Screening of crystals that contain oxygen for a given Young's modulus

This search looks for a Young's modulus of 223 GPa, within 6 GPa, among 8 crystals that contain oxygen. Each candidate is calculated in turn with PET-OMat-S in UPET 0.3.1.

Known values of the volume per atom, from earlier calculations, are listed for each candidate in the table.

| candidate | volume per atom (Å³) |
|---|---|
| SnO2 (fluorite) | 11.38 |
| K2IrMoO6 (P4/mmm) | 12.42 |
| Sr2MnSnO6 (P4/mmm) | 12.86 |
| Hf2SiSnO8 (Imm2) | 11.48 |
| ZrTiPb2O6 (P4mm) | 14.26 |
| Hf4TiSi2GeO16 (P-4m2) | 11.54 |
| LaEuP2O8 (I-4m2) | 13.72 |
| InAgO2 (R-3m) | 15.38 |

Previous results on crystals that contain oxygen indicate that the Young's modulus is mostly lower where the volume per atom is larger. The search relies on this trend.

Our first candidate, InAgO2, yields 78 GPa.

The result undershoots. A smaller volume per atom should help, so we take K2IrMoO6 (12.42 Å³). It returns 241 GPa.

A straight line through the last two results puts the target at a volume per atom of about 12.75 Å³. Among the remaining candidates, Sr2MnSnO6 comes nearest, at 12.86 Å³. It gives 217 GPa.

Sr2MnSnO6 yields 217 GPa, which meets the target. The search required three runs.